The biaxial strain in the (010) plane is sought at which Li2CuTeS3I (Cm) has a mean nearest-neighbour distance of 2.4362 Å, within 0.0008 Å, using calculations with PBE in GPAW. Runs could be performed at -1, 0, +1 and +2 % and at no other settings.

The first run, at 0 %, gives 2.4248 Å. It is known that stretching a crystal usually moves its atoms apart. As the current value is too low, the next run uses +2 % and gives 2.4358 Å. This lies within the tolerance, and the search ends after two runs.